# Tuning the volume per atom of ZrAs (P6_3/mmc) by biaxial strain in the (0001) plane

The target is a volume per atom of 20.479 Å³ for ZrAs (P6_3/mmc), with a tolerance of 0.030 Å³. The setting varied is the biaxial strain in the (0001) plane. Each run uses r2SCAN in the unnamed plane-wave code. Runs were possible only at the settings -1, 0, +1 and +2 %.

Run one is at −1 %, with a result of 20.256 Å³. The result so far is too low. It is known that stretching a crystal usually gives it more volume. The next run therefore uses 0 %. It gives 20.485 Å³. The tolerance is met, and the search stops after two runs. By interpolation, the setting for exactly 20.479 Å³ is about −0.03 %.